Exercise: at which pressure does the volume per atom of Rh (fcc) reach 13.32 Å³, within 0.02 Å³? Calculations with PBEsol in the unnamed code answer this. We may compute the crystal at 0, 4, 8 and 12 GPa and at no other setting.

A first run at 0 GPa yields 13.50 Å³. So far the result is too high, and pressure lowers the volume per atom. This points to 4 GPa, which gives 13.33 Å³. Close enough to 13.32 Å³, within the tolerance. Done.